### Search over share of Au replaced by Ga for a target lattice parameter c in CuAu2Sn3 (P-31m)

Below, the share of Au replaced by Ga is varied for CuAu2Sn3 (P-31m) until its lattice parameter c lies within 0.004 Å of 5.458 Å. The calculations were done in VASP 6.6.1 with PBE. Keep in mind that runs exist for 0, 8.33, 12.5 and 25 % only.

We start at 8.33 %, which gives 5.432 Å. This value is too low. With only one run we cannot tell in which direction to move, so we try 25 % next and get 5.373 Å.

From a linear estimate based on the last two runs, the target should lie at about 1.0 %. Running at 0 %, the closest available setting, gives 5.457 Å. Since this is within the tolerance, the search is complete.